**Finding the pressure that gives GaB5P2N4 (Amm2) a chosen volume per atom**

This record follows a search for the pressure that brings the volume per atom of GaB5P2N4 (Amm2) to 10.5 Å³, within 0.1 Å³. All runs used GFN1-xTB in tblite. Results can be looked up for the settings 0, 1.5, 3 and 4.5 GPa, but not for any intermediate setting.

Starting at 0 GPa, we obtain 12.1 Å³. At this point the result is too high. It is known that pressure lowers the volume per atom. The search therefore continues with 3 GPa, and the value becomes 10.9 Å³. A linear estimate from the last two runs puts the target near 4.0 GPa. We use the closest available setting, 4.5 GPa, and get 10.5 Å³. The result lies within the tolerance, and no further runs are needed.